## Locating the strain along [001] under uniaxial stress at which Hf2GeN4 (I-42d) reached the desired density

For Hf2GeN4 (I-42d), the aim was to find the strain along [001] under uniaxial stress at which the density came to 9.16 g/cm³, to within 0.01 g/cm³. This was done by calculations with r2SCAN, using the unnamed plane-wave code. Calculations could be performed at -2.4, -1.2, 0, +1.2 and +2.4 %, and at these settings alone.

At -1.2 %, the first calculation yielded 9.11 g/cm³.

The value obtained so far was too low. Since stretching a crystal usually lowers its density, the next run used -2.4 %, which gave 9.16 g/cm³.

The result was therefore close enough to the target of 9.16 g/cm³, and no further runs were made.